A crystal with a given mean nearest-neighbour distance among crystals that contain phosphorus

Search over 10 crystals that contain phosphorus for a mean nearest-neighbour distance of 1.76 Å within 0.01 Å. Method: PBEsol in VASP, one candidate per run. Each candidate's mean atomic mass is known beforehand and given below.

<table>
<tr><th>candidate</th><th>mean atomic mass (u)</th></tr>
<tr><td>Al2Ga2SbAsP2 (C2)</td><td>56.5</td></tr>
<tr><td>NbVAsP (Imm2)</td><td>62.4</td></tr>
<tr><td>CaCd2SbP (P3m1)</td><td>83.5</td></tr>
<tr><td>AlGa4AsP4 (Cm)</td><td>50.5</td></tr>
<tr><td>Hf2Ni8As3P (Amm2)</td><td>77.3</td></tr>
<tr><td>ZnHgPI (Pmm2)</td><td>106.0</td></tr>
<tr><td>SrEu2P2O8 (R-3m)</td><td>44.7</td></tr>
<tr><td>In4AsP3 (Cm)</td><td>78.4</td></tr>
<tr><td>Al2Ga5InP8 (Cm)</td><td>47.8</td></tr>
<tr><td>GaInAsP (Pmn2_1)</td><td>72.6</td></tr>
</table>

In earlier results for crystals that contain phosphorus, mean atomic masses and mean nearest-neighbour distances mostly rise together, a higher mean atomic mass going with a larger mean nearest-neighbour distance. This guides the choice.

1. Start with In4AsP3: 2.55 Å.
2. Too high, hence SrEu2P2O8, with mean atomic mass 44.7 u, which is lower. It gives 1.76 Å.

The result meets 1.76 Å within the tolerance, and this crystal is the one looked for.